Searching among crystals of 5 elements for a given band gap

Which of 14 crystals of 5 elements has a band gap of 1.53 eV, within 0.08 eV? The band gap is calculated for one candidate at a time with LDA in CP2K 2026.2. Structural relaxation was done beforehand with PBEsol, a different method from that of the calculations themselves.

For each candidate, the mean atomic mass is already known:

| candidate | structure | mean atomic mass (u) |
|---|---|---|
| ScAlIn4As5N | P3m1 | 76.65 |
| Al2Ga4In6As9N3 | P3m1 | 72.42 |
| MgGa3InCdO8 | R3m | 42.05 |
| ScAlGa2In2N6 | Cm | 43.76 |
| Al2GaBSb2As2 | Cm | 65.98 |
| CrH12IN4Cl2 | C2/m | 15.90 |
| AlGa3SbAsP2 | Pmm2 | 61.85 |
| YSc3Al3In2N9 | P31m | 36.69 |
| YSc3AlInN6 | Pmm2 | 37.47 |
| AlGa3SbAsP2 | Amm2 | 61.85 |
| Al2B2Sb2AsP | R3m | 53.12 |
| Al3Tl3SbAs2P3 | P31m | 88.22 |
| Sc2AlGaInN5 | C2/m | 37.15 |
| Sc2AlGaSiO8 | Cm | 26.36 |

In earlier results for crystals of 5 elements, mean atomic mass and band gap have mostly moved in opposite directions, a higher mean atomic mass going with a smaller band gap. This helps decide which candidate to try. Starting with Al2B2Sb2AsP, the band gap comes out at 0.68 eV. Too low, so YSc3Al3In2N9 is tried next, with a lower mean atomic mass of 36.69 u. Its result is 1.50 eV. With this result the target is met, and the search among the crystals is complete.